## Matching a required substitution energy within a set of lead-doped crystals

The search is for a crystal among 14 lead-doped crystals whose substitution energy is 2.0 eV within 0.2 eV. Calculations with MACE-MPA-0 in MACE are done for one candidate at a time. Earlier calculations provide distance to the site's neighbours for all candidates, as summarised below.

| candidate | crystal structure | defect | mean distance to neighbours (Å) |
|---|---|---|---|
| TaNb3P4 | C2 | Pb-doped, cell of 32 atoms | 2.70 |
| GaCd2CuSe4 | I-42m | Pb-doped, cell of 32 atoms | 2.85 |
| Ga2Pt | I4/mmm | Pb-doped, −0.8% biaxial strain in the (001) plane, cell of 24 atoms | 2.74 |
| LiHg | CsCl type | Pb-doped, cell of 32 atoms | 2.95 |
| Zn2AlCuSe4 | I-42m | Pb-doped, cell of 32 atoms | 2.82 |
| GeSb2Te3Se | – | Pb-doped, sheet, cell of 28 atoms | 3.19 |
| GaAlP2 | P3m1 | Pb-doped, cell of 36 atoms | 2.69 |
| HgS | zinc blende | Pb-doped, cell of 32 atoms | 2.81 |
| YSc2InN4 | I-4m2 | Pb-doped, cell of 32 atoms | 2.44 |
| GeTe | R3m | Pb-doped, cell of 54 atoms | 3.21 |
| GaP | zinc blende | Pb-doped, cell of 32 atoms | 2.66 |
| PtIrMo6 | Pm-3 | Pb-doped, cell of 32 atoms | 2.87 |
| Al2In3Sb4As | Cm | Pb-doped, cell of 30 atoms | 2.92 |
| HfWN2 | P-6m2 | Pb-doped, cell of 36 atoms | 2.47 |

Earlier results for lead-doped crystals indicate that those with a larger distance to the site's neighbours mostly have a lower substitution energy, and the choice was guided by this.

A first calculation for Pb-doped Ga2Pt yields 1.2 eV. As the result is below the target, Pb-doped GaP was chosen next for its smaller distance to the site's neighbours (2.66 Å). This gives 2.0 eV. The search therefore stops here, since this is the crystal that was sought.